For CaZrCu2S4 (Pc), we search for the biaxial strain in the (100) plane that yields a minimum direct gap of 0.85 eV, allowing a deviation of 0.01 eV. Each trial is a calculation with PBE in CP2K 2026.2. Before these calculations, the crystal structures had been relaxed with a different method, namely PBEsol. In answering it, we can draw only on calculations at 0, +1.2, +2.4 and +3.6 %, the settings at which runs are possible.

At 0 %, the initial run gives a value of 1.03 eV. With the first setting at the end of the range giving a value that is too high, there is only one direction left in which to look. The search therefore continues with +1.2 %, which yields 0.96 eV.

A straight line through the last two runs reaches the target at about +3.1 %. The nearest available setting is +3.6 %, and there the result is 0.74 eV. A linear estimate from the last two runs places the target at roughly +2.4 %, so the next run is at the nearest available setting, +2.4 %. It gives 0.85 eV. This lies within the tolerance of the target, so the search ends here.

The table below lists all of the runs described above, in the order in which they were made.

| strain (%) | minimum direct gap (eV) |
|---|---|
| 0 | 1.03 |
| 1.2 | 0.96 |
| 3.6 | 0.74 |
| 2.4 | 0.85 |